For YSc2N3 (Cmcm), the thickness of a film with (001) faces is sought that brings the electron affinity to 2.99 eV, within 0.04 eV, using PBE calculations in the unnamed plane-wave code. Calculations are available only at 4.7, 7, 9.3 and 11.7 Å.

Starting at 11.7 Å, the value is 3.11 eV. An extreme setting was tried first and returned a value above the target. The search continues on the one side left, with 7 Å, which gives 2.83 eV. The target lies between the results at 7 Å and 11.7 Å, so the next run is at 9.3 Å. It gives 3.01 eV. The value falls within the tolerance, and no further runs are needed.